This section identifies a crystal among 13 crystals of three elements whose refractive index at 589 nm with excitons equals 2.15 within 0.05. Each candidate is calculated in turn with G0W0+BSE in VASP 6.6.1. The geometries stem from an earlier relaxation at the PBEsol level.

The table below lists the mean atomic mass, which we know in advance for all candidates.

| candidate | mean atomic mass (u) |
|---|---|
| Ca2MgS3 (Immm) | 33.44 |
| SiC2N4 (Pn-3m) | 15.45 |
| Si5SnN8 (I-4) | 26.51 |
| Ca2MgSe3 (Immm) | 56.90 |
| NbTlF8 (Amm2) | 44.93 |
| NbCu3S4 (P-43m) | 51.47 |
| TaCu3S4 (P-43m) | 62.48 |
| ScCrO3 (R3c) | 28.99 |
| ScNbO4 (Cmmm) | 33.64 |
| Ca2MgO3 (Immm) | 25.41 |
| NbAlF8 (Amm2) | 27.19 |
| Si3GeO8 (Cmmm) | 23.74 |
| NbGaF8 (Cmmm) | 31.46 |

In earlier results for crystals of three elements, crystals with a higher mean atomic mass mostly show a higher refractive index at 589 nm with excitons. The search relies on this trend.

Our first calculation, for Si3GeO8, gives 1.81. A higher mean atomic mass should raise the result, so we calculate ScNbO4, with 33.64 u, and find 2.38. A straight line through the last two results puts the target at a mean atomic mass of about 29.65 u. Of the remaining candidates, ScCrO3 comes closest (28.99 u) and gives 2.14. The value matches the target of 2.15 within the tolerance, so this crystal ends the search after three runs.